### Which of the crystals of space group Cm that contain selenium has the desired volume per atom?

Which of 12 crystals of space group Cm that contain selenium has a volume per atom of 25.68 Å³, within 0.20 Å³? The volume per atom is calculated with MACE-MPA-0 in MACE 0.3.16, one candidate at a time. As a guide, the following table gives the mean atomic mass of each crystal, already known.

\begin{tabular}{lr}
\hline
candidate & mean atomic mass (u) \\
\hline
Cd3Se2S & 87.9 \\
Zn4Cd2Te2SeS3 & 76.4 \\
Cd4TeSe3 & 101.8 \\
ZnCdSe2 & 83.9 \\
SiGe2PbSe5 & 86.2 \\
Sn4Pb2Se5S & 109.7 \\
Cd2SeS & 84.0 \\
Ge2BiSbSe5 & 96.8 \\
Ge2Bi2Se5 & 106.5 \\
Bi2Sb2Te5Se & 137.8 \\
Zn2SnTe2Se & 97.3 \\
SnSeO & 71.2 \\
\hline
\end{tabular}

The choice of candidates is guided by a trend seen in earlier results for crystals of space group Cm that contain selenium, in which a higher mean atomic mass is mostly accompanied by a larger volume per atom.

1. The first calculation, for Sn4Pb2Se5S, yields 28.09 Å³.
2. The result exceeds the target, and the search turns to a lower mean atomic mass. The choice is Ge2BiSbSe5, at 96.8 u, which yields 28.96 Å³.
3. With Ge2BiSbSe5, the value moved in the wrong direction, a reminder that the mean atomic mass is only a rough guide. The search proceeds. With the value above the target, Zn4Cd2Te2SeS3 is chosen for its lower mean atomic mass of 76.4 u. Its result is 25.80 Å³.

At 25.80 Å³, the value for Zn4Cd2Te2SeS3 satisfies the requirement, after three runs in all.